The aim is to find the biaxial strain in the (001) plane that brings the volume per atom of ZnCu2GeSe4 (I-42m) to 21.029 Å³ within 0.020 Å³. We calculate this with LDA in GPAW. We compute this quantity only at 0, +1, +2 and +3 %.

A first calculation at 0 % gives 20.747 Å³.

With the current value too low, we turn to +1 %, because stretching a crystal usually gives it more volume. This run yields 20.896 Å³.

A linear estimate from the last two runs puts the target near +1.9 %, so we run at +2 %, the closest available setting, and obtain 21.033 Å³.

The result meets the tolerance, and no further runs are needed.